This memo tracks a search through 10 crystals of space group Pm for a mean nearest-neighbour distance of 2.47 Å, within 0.01 Å. Each candidate is run separately with PBE in CP2K.

The table gives the mean atomic mass of each candidate, which is known in advance.

| candidate | mean atomic mass (u) |
|---|---|
| ZrNiPt2Ge4 | 103.82 |
| Ga5InSb2As4 | 83.89 |
| Ni2PtIrSi4 | 77.13 |
| FeOsSb3As | 114.38 |
| PdPtSiGe | 100.55 |
| NiPd2RuGe4 | 82.89 |
| AlGaBi4Sb6 | 138.60 |
| HfCoNi2Si4 | 58.39 |
| Ga2In3SbAsP3 | 77.35 |
| TaNb3P4 | 72.95 |

For crystals of space group Pm, earlier results point to a trend: the mean atomic mass and the mean nearest-neighbour distance mostly rise together. So a higher mean atomic mass suggests a larger mean nearest-neighbour distance, and we pick accordingly. For the first candidate, Ga5InSb2As4, the mean nearest-neighbour distance is 2.55 Å. Since the value is too high, we try TaNb3P4, which has a lower mean atomic mass of 72.95 u. Result: 2.45 Å. A linear estimate from the last two points lands at about 75.14 u for mean atomic mass. The closest remaining candidate is Ni2PtIrSi4 (77.13 u), which gives 2.36 Å. Against the rule of thumb, Ni2PtIrSi4 ends up further from the target. Mean atomic mass is only part of the picture, so the search goes on. We fell short, so the next pick has a higher mean atomic mass. That is NiPd2RuGe4, with 82.89 u, giving 2.47 Å. That matches the target of 2.47 Å, and the search ends with this crystal.